At which share of Al replaced by In does the volume per atom of YAl3 (Cu3Au type) come to 24.09 Å³, to within 0.30 Å³? This question is addressed through PBE calculations carried out in the unnamed code. The available settings are limited to 0, 16.7, 66.7, 83.3 and 100 %, and calculations at intermediate values are not possible.

The initial run was made at 100 % and produced 25.18 Å³. The first run used the setting at one end of the range, and its value came out too high. That leaves only the settings on one side, so 66.7 % is tried next. It gives 23.25 Å³. On a straight-line estimate through the last two results, the target lies at about 81 %. The next run was therefore made at 83.3 %, the nearest possible setting, and gave 24.24 Å³. This value agrees with the target of 24.09 Å³ within the tolerance, and the search ends here.